We seek, among 14 crystals of three elements, a crystal whose phonon-limited resistivity at 300 K equals 27 μΩ cm to within 1 μΩ cm, calculating the phonon-limited resistivity at 300 K of each candidate in turn with the unnamed code using PBEsol.

The table below lists the Drude plasma energy of each candidate, taken from earlier calculations.

```
candidate,structure,Drude plasma energy (eV)
ZrNi2Si2,I4/mmm,5.247
TiTaMo2,P2/m,6.867
ZrZnNi4,F-43m,2.757
NbNiGe,P6_3mc,2.499
Al4CuRh,I422,6.312
Ta2NbN3,P-6,3.252
Ti2AlW,P4/mmm,4.208
In2CuAu,P-3m1,8.133
Nb2AlC,R-3m,4.486
Zr3CN2,Immm,6.860
ZrHfN2,P4/mmm,9.086
Hf2AlN,R-3m,4.305
TiTa2Mo3,P4/mmm,7.556
HfNbN2,Pmm2,4.129
```

Among crystals of three elements, earlier results indicate that a higher Drude plasma energy mostly goes together with a lower phonon-limited resistivity at 300 K, which served as a guide in selecting the next candidate.

1. Beginning with TiTaMo2, one obtains a phonon-limited resistivity at 300 K of 18 μΩ cm.
2. As the result falls short of the target, the search turns to a crystal with a lower Drude plasma energy, namely ZrNi2Si2 (5.247 eV), and obtains 12 μΩ cm.
3. With ZrNi2Si2 the search moves away from the target, which indicates that the Drude plasma energy alone does not decide the outcome. Because the last value is too low, NbNiGe is chosen next for its lower Drude plasma energy of 2.499 eV, yielding 56 μΩ cm.
4. A straight line through the last two results puts the target at a Drude plasma energy of about 4.310 eV. Of the remaining candidates, Hf2AlN comes nearest with 4.305 eV, and it gives 22 μΩ cm.
5. On a linear estimate from the two latest results, the target corresponds to a Drude plasma energy of roughly 4.039 eV, so HfNbN2 (4.129 eV), the closest of those left, is calculated next and yields 28 μΩ cm.

This crystal is therefore the one that was sought, and the search ended there.